You want to know what pressure brings the minimum direct gap of AlIn2AsP2 (P3m1) to 0.65 eV, give or take 0.01 eV. I find out with LDA in Quantum ESPRESSO. The geometries are those relaxed with PBE, a separate step with another method. The available runs cover 0, 0.5, 1 and 2 GPa, with nothing in between.

The first result, at 0 GPa, is 0.58 eV.

A value below the target came from the very first run, which used an extreme setting. Only the settings on the opposite side are left, and 0.5 GPa is tried next, giving 0.62 eV.

Going by a straight line through the last two points, the target lies at about 0.88 GPa. So I take 1 GPa, the nearest setting, which gives 0.67 eV.

Although 0.65 eV falls between the results for the neighbouring settings 0.5 GPa and 1 GPa, neither of them comes within the tolerance, so the search ends without a match. Of the two, 1 GPa comes closest with 0.67 eV, and interpolating linearly between them puts the target near 0.80 GPa.